### Selecting from crystals that contain germanium by maximum zone-centre phonon frequency without LO shift

Which of 15 crystals that contain germanium has a maximum zone-centre phonon frequency without LO shift of 582 cm⁻¹, within 30 cm⁻¹? The maximum zone-centre phonon frequency without LO shift is calculated for one candidate at a time with SevenNet-l3i5 in SevenNet 0.13.0. The following table lists the known mean atomic mass of every candidate.

```json
[
  {"candidate": "Cu3Si2GeP6", "structure": "C2", "mean atomic mass (u)": 42.11},
  {"candidate": "ZrPtGe", "structure": "half-Heusler", "mean atomic mass (u)": 119.64},
  {"candidate": "La2SiGeO7", "structure": "Cm", "mean atomic mass (u)": 44.59},
  {"candidate": "Zr3Co3SiGe2", "structure": "P-6", "mean atomic mass (u)": 69.31},
  {"candidate": "CaGeH2O4", "structure": "I-42d", "mean atomic mass (u)": 22.34},
  {"candidate": "SiGeS2O2", "structure": "C2", "mean atomic mass (u)": 32.81},
  {"candidate": "ScGeSbS4", "structure": "I-4m2", "mean atomic mass (u)": 52.51},
  {"candidate": "ScTaGe2O6", "structure": "Fm-3m", "mean atomic mass (u)": 46.72},
  {"candidate": "Si2GeSnO8", "structure": "Imm2", "mean atomic mass (u)": 31.29},
  {"candidate": "HfGeSn2O8", "structure": "Pm", "mean atomic mass (u)": 51.38},
  {"candidate": "VFeIrGe", "structure": "F-43m", "mean atomic mass (u)": 92.91},
  {"candidate": "PdIrGe", "structure": "P-62m", "mean atomic mass (u)": 123.76},
  {"candidate": "TiNbSi2Ge2", "structure": "C2", "mean atomic mass (u)": 57.03},
  {"candidate": "Ru4SiGe3", "structure": "R3", "mean atomic mass (u)": 81.28},
  {"candidate": "Hf2GePbO6", "structure": "P4/mmm", "mean atomic mass (u)": 73.28}
]
```

Guiding the choice is a trend seen in earlier results for crystals that contain germanium: a higher mean atomic mass mostly goes with a lower maximum zone-centre phonon frequency without LO shift.

The search begins with Hf2GePbO6, which gives 811 cm⁻¹. With the value above the target, VFeIrGe is tried next for its higher mean atomic mass of 92.91 u. The result is 218 cm⁻¹. Linear estimate from the last two results: a mean atomic mass of about 80.86 u. Nearest among those left is Ru4SiGe3 with 81.28 u. Its result is 397 cm⁻¹. After three runs, the search ends without a match. The results and the guiding rule place the mean atomic mass of the wanted crystal between 73.28 u and 81.28 u, but no candidate not yet tried lies in that interval. Closest result: Ru4SiGe3, with 397 cm⁻¹.